# Screening films with (11-20) faces for a target ionisation energy

Among 8 films with (11-20) faces, one is wanted with an ionisation energy of 5.52 eV, give or take 0.07 eV. The ionisation energy comes from PBEsol calculations in VASP, run for one candidate at a time. The table below lists the band gap of each candidate, taken from earlier calculations.

| candidate | crystal structure | film | band gap (eV) |
|---|---|---|---|
| HfSiC2(11-20) | R3m | 9.9 Å | 0.772 |
| NaLiCl2(11-20) | R-3m | 7.5 Å | 4.791 |
| GaInSbP(11-20) | R3m | 8.5 Å | 0.920 |
| Li2Ag2BrCl3(11-20) | R3m | 7.6 Å | 2.541 |
| MnZnS2(11-20) | P3m1 | 5.8 Å | 0.412 |
| Sn5Se4S(11-20) | R-3m | 4.2 Å | 1.172 |
| MgZnCdO3(11-20) | P3m1 | 6.2 Å | 0.997 |
| VAlC2(11-20) | R3m | 6.5 Å | 0.584 |

For films with (11-20) faces, earlier results point to a simple pattern: the band gap and the ionisation energy tend to rise together. A larger band gap mostly means a higher ionisation energy, and the choice follows from that.

1. The first candidate is NaLiCl2(11-20), and its ionisation energy comes out as 6.54 eV.
2. To bring the value down, a crystal with a smaller band gap is needed. Li2Ag2BrCl3(11-20), with a band gap of 2.541 eV, gives 6.09 eV.
3. Too high. Moving to a smaller band gap, the next choice is Sn5Se4S(11-20) (1.172 eV), which yields 4.82 eV.

After three runs, the search ends without a match. The results so far and the rule that guided the search point to a band gap between 1.172 eV and 2.541 eV, but none of the untried candidates falls in that range. The closest result was that of Li2Ag2BrCl3(11-20), at 6.09 eV.